The task is to find which of 10 crystals that contain lithium has an effective hole mass of 0.521 mₑ, within 0.050 mₑ. The effective hole mass is calculated for one candidate at a time with r2SCAN+D3(BJ) in GPAW. Before these calculations, all structures had been relaxed with PBEsol.

Earlier calculations provide the band gap for the candidates as follows.

| candidate | structure | band gap (eV) |
|---|---|---|
| LiZnAlF6 | P312 | 6.592 |
| Li2ZnSnS4 | I-42m | 2.288 |
| Li8Te3S | Pm-3m | 2.826 |
| Li2S | antifluorite | 3.859 |
| Li2AlGaTe4 | I-4 | 2.017 |
| LiGaTe2 | I-42d | 2.044 |
| LiAlTe2 | I-42d | 2.715 |
| LiAlO2 | R-3m | 7.395 |
| LiGa2AgTe4 | I-4 | 1.523 |
| Li2Te | antifluorite | 2.897 |

The choice of candidate follows a trend from earlier results for crystals that contain lithium: where the band gap is larger, the effective hole mass is mostly larger as well. The search starts with LiAlO2, which gives 1.729 mₑ. Too high. The next candidate, Li2S, has a smaller band gap of 3.859 eV and gives 0.736 mₑ. The linear estimate from the last two results is a band gap of about 3.093 eV. The closest remaining candidate is Li2Te, with 2.897 eV. It gives 0.485 mₑ. The value meets the target 0.521 mₑ within the tolerance, so this crystal is the result of the search.